A search among films with (100) faces for a given net spin moment per atom

A net spin moment per atom of 0.43 μB, within 0.04 μB, is to be found among 12 films with (100) faces. Calculations with LDA in GPAW 26.7.0 are carried out for one candidate at a time. The geometries had been obtained in advance by relaxation with PBEsol. The density of states near the Fermi level of each candidate is known from earlier calculations and is listed in the table below.

| candidate | crystal structure | film | DOS within 0.2 eV of the Fermi level (states/eV per atom) |
|---|---|---|---|
| V2W5Si5Ge3(100) | – | 8 Å, V at the surface | 0.75 |
| CoRuSi2(100) | P2_1 | 9.1 Å | 0.49 |
| CaFe2As2(100) | I4/mmm | 7.9 Å | 0.92 |
| CoPd(100) | – | 8 Å, Pd at the surface | 1.14 |
| Ni2Pd(100) | Immm | 6.5 Å | 1.87 |
| Co3Pd2Ir(100) | – | 8 Å, Ir at the surface | 1.35 |
| Mo2SO3(100) | – | 9 Å, S at the surface | 0.73 |
| AlFe2B2(100) | Cmmm | 4.3 Å | 0.90 |
| InCo2Au(100) | – | 7 Å, Co at the surface | 1.69 |
| TiVSiGe(100) | – | 7 Å, V at the surface | 0.85 |
| CaFe2P2(100) | I4/mmm | 3.8 Å | 1.22 |
| CoCu(100) | C2/m | 16.2 Å | 0.94 |

In earlier results for films with (100) faces, the net spin moment per atom mostly rises with the density of states near the Fermi level, a higher density of states near the Fermi level going with a larger net spin moment per atom. This trend guides the selection.

1. The first candidate is CoRuSi2(100), for which a net spin moment per atom of 0.00 μB is obtained.
2. To raise the result, a crystal with a higher density of states near the Fermi level is required, and CaFe2As2(100), with 0.92 states/eV per atom, is selected. It gives 0.41 μB.

This crystal meets the target of 0.43 μB within the tolerance and is thus the one that was sought. The search required two runs.